For SiGe6Sn3 (R3m), the biaxial strain in the (0001) plane is to be found at which the density equals 5.36 g/cm³ to within 0.01 g/cm³. The question is answered by calculations with LDA, using SIESTA. No settings other than -1, -0.5, 0, +0.5 and +1 % were considered in the calculations.

The value obtained in the first run, at +0.5 %, is 5.24 g/cm³. The next run used 0 %, which gave 5.29 g/cm³. This setting was chosen on the side indicated by physics, since stretching a crystal usually lowers its density and the preceding value was too low. By a linear estimate from the last two runs, the target lies at about -0.70 %. The run is made at the nearest available setting, -0.5 %, and gives 5.33 g/cm³. The last two runs, joined by a straight line, place the target at about -0.88 %. At -1 %, the nearest setting available, 5.37 g/cm³ is obtained. The deviation from the target is within the tolerance. The search was therefore closed.

The runs are summarized in the following table in the order in which they were made.

\begin{tabular}{lr}
\hline
strain (\%) & density (g/cm³) \\
\hline
0.5 & 5.24 \\
0 & 5.29 \\
-0.5 & 5.33 \\
-1 & 5.37 \\
\hline
\end{tabular}